Searching crystals that contain hafnium for a target basal-plane product of resistivity and mean free path

Which of 8 crystals that contain hafnium has a basal-plane product of resistivity and mean free path of 25.411 ×10⁻¹⁶ Ω m², within 0.400 ×10⁻¹⁶ Ω m²? To find out, I calculated the basal-plane product of resistivity and mean free path with r2SCAN in the unnamed code for one candidate after another. The geometries were relaxed with PBEsol in a separate step before I ran these calculations.

For reference, this table shows the Fermi velocity of each candidate from earlier calculations.

| candidate | mean Fermi velocity (×10⁵ m/s) |
|---|---|
| Hf2BC (R-3m) | 6.3 |
| HfTiN2 (R3m) | 5.1 |
| Hf2PC (R-3m) | 7.4 |
| Hf2CN (R-3m) | 9.5 |
| HfF2 (I4/mmm) | 3.8 |
| Hf2CO (R-3m) | 7.5 |
| HfVN2 (R3m) | 3.0 |
| ZrHfN2 (R3m) | 6.8 |

In my earlier results for crystals that contain hafnium, those with a higher Fermi velocity mostly have a smaller basal-plane product of resistivity and mean free path. I used this to guide the choice, but only within crystals that contain hafnium.

1. I started with Hf2CN, whose basal-plane product of resistivity and mean free path came out as 10.100 ×10⁻¹⁶ Ω m².
2. The value lies below the target, so I went on to HfF2, whose Fermi velocity is lower (3.8 ×10⁵ m/s). It gave 25.139 ×10⁻¹⁶ Ω m².

With this result within the tolerance, the search is over after two runs, and this is the crystal I was after.